The aim is to find, among 11 crystals of space group P4mm, one with a formation energy of -1.6792 eV/atom within 0.0800 eV/atom. Candidates are calculated one at a time with PBEsol in SIESTA.

From earlier calculations, the candidates have the following values of mean nearest-neighbour distance.

```
candidate      mean nearest-neighbour distance (Å)
Li2Fe2AsP                                    2.362
Fe2Co3Pd3                                    2.508
YSc4GaN6                                     2.162
LiLaCu4Ge4                                   2.535
MnFeCoPt                                     2.493
TiAlCoPt                                     2.570
YSc4AlN6                                     2.154
Mn2AlInCd2Cu2                                2.685
ZrNiSi2                                      2.460
NbAlRhRu                                     2.611
YScAl2N4                                     2.010
```

Previous calculations on crystals of space group P4mm show a tendency for the formation energy to be higher when the mean nearest-neighbour distance is larger, and this informs the selection. For the first candidate, Li2Fe2AsP, the formation energy is found to be -0.5417 eV/atom. This is too high, so a crystal with a smaller mean nearest-neighbour distance is taken next: YScAl2N4, whose mean nearest-neighbour distance is 2.010 Å. It gives -1.6811 eV/atom. This lies within the tolerance of the target, and the crystal is the one looked for. The search ends after two runs.